From a set of 12 films that contain tantalum, a crystal with a minimum direct gap of 2.968 eV, within 0.100 eV, is to be found by successive r2SCAN calculations with VASP 6.6.1.

Earlier calculations provide the mean nearest-neighbour distance of every candidate, and these values are collected below.

```
candidate	crystal structure	film	mean nearest-neighbour distance (Å)
Ba2TaBiO6(010)	C2/m	12.2 Å	2.128
TaAsO(010)	P2_1/c	5.6 Å	2.106
TaC(110)	zinc blende	6.8 Å	2.027
Ta2ZnO6(100)	P4_2/mnm	9.5 Å	1.908
ScTaO4(010)	P-1	10.2 Å	1.966
Ba2YTaO6(110)	Fm-3m	11.9 Å	2.156
TaAlO4(110)	I4_1md	4.6 Å	1.835
TaAs(100)	I4_1md	3.5 Å	2.520
TiTaAl2C4(010)	C2/m	6.2 Å	2.053
Sc2TaNbO8(001)	Immm	3.4 Å	2.011
TaTlS3(010)	Pnma	6.9 Å	2.411
Ta2O5(010)	Cmmm	6.5 Å	1.927
```

The choice of candidates is guided by earlier results for films that contain tantalum, in which those with a larger mean nearest-neighbour distance mostly show a smaller minimum direct gap.

A value of 4.436 eV is obtained for TaAlO4(110), the first candidate.

As the result is too high, TaC(110) is calculated next, its mean nearest-neighbour distance of 2.027 Å being larger. It yields 0.329 eV.

Linear estimation based on the last two results indicates a mean nearest-neighbour distance of roughly 1.904 Å. The candidate nearest to this, Ta2ZnO6(100) at 1.908 Å, results in 3.835 eV.

From a straight line through the two most recent results, a mean nearest-neighbour distance of about 1.937 Å is expected to meet the target. Ta2O5(010) (1.927 Å) comes closest among those left and gives 3.441 eV.

A larger mean nearest-neighbour distance is sought next because the value is too high, and Sc2TaNbO8(001), with a mean nearest-neighbour distance of 2.011 Å, gives 2.722 eV.

A straight line through the last two results places the target at a mean nearest-neighbour distance of about 1.982 Å. Of the remaining candidates, ScTaO4(010) (1.966 Å) lies closest and gives 2.945 eV.

A value of 2.945 eV is obtained for ScTaO4(010), which meets the target of 2.968 eV, and the search is concluded after six runs.